We have 9 crystals of space group R-3m that contain silver. We want one with a maximum atomic spin moment of 1.3 μB, give or take 0.1 μB. Each candidate is calculated separately with PBE in VASP. Here is the volume per atom of each candidate. We know these from earlier calculations.

```
candidate   volume per atom (Å³)
Cr6AgGe4                    13.8
Ti2Co3Ag                    13.9
Co2Cu2Ag                    12.8
V6ZnAg6                     16.9
Mn2GaAg4Si                  16.4
NiAg2O2                     12.4
Mn2GaAg4Pb                  18.5
Mn2GaAg4Sn                  17.7
Nb2Co3Ag                    14.3
```

Here is a rule of thumb for crystals of space group R-3m that contain silver. When the volume per atom is larger, the maximum atomic spin moment is mostly larger, too. Earlier results support this, and we use it to choose. Take Mn2GaAg4Sn first. It gives 3.9 μB. That is too high. So we want a crystal whose volume per atom is smaller. We take Ti2Co3Ag, with a volume per atom of 13.9 Å³. It gives 1.1 μB. A linear estimate from the last two points says the volume per atom should be about 14.2 Å³. The closest remaining candidate is Nb2Co3Ag, with 14.3 Å³. Its result is 1.3 μB. That result falls inside the tolerance. The search ends here with this crystal, after three runs.